Finding a crystal with the wanted effective hole mass among crystals of four elements

Using PBE+D3(BJ) in CP2K 2026.2, we go through 8 crystals of four elements one by one, looking for an effective hole mass of 3.545 mₑ within 0.080 mₑ. For the structures, we relied on a prior relaxation with PBEsol. Earlier calculations give the minimum direct gap of each candidate, listed below.

| candidate | minimum direct gap (eV) |
|---|---|
| Al4InAs3P2 (R3m) | 1.164 |
| Zn3Cd2HgTe6 (P3m1) | 0.400 |
| Al2GaInO6 (Cm) | 3.010 |
| Zn2SiSnO6 (R3) | 2.465 |
| AlGaInN3 (P3m1) | 0.800 |
| Li2GePbS4 (I-4) | 1.657 |
| Al2Ga2Bi2Se9 (Pbam) | 0.514 |
| Zn3Cd2HgS6 (P3m1) | 0.766 |

Past results for crystals of four elements point the way: a larger minimum direct gap has mostly come with a larger effective hole mass, and the choice follows from that.

The search begins with Zn3Cd2HgTe6. Its effective hole mass is 0.155 mₑ.

Below the target. Al2GaInO6 has a larger minimum direct gap, 3.010 eV, and gives 3.569 mₑ.

That fits the target of 3.545 mₑ, so this crystal is the answer.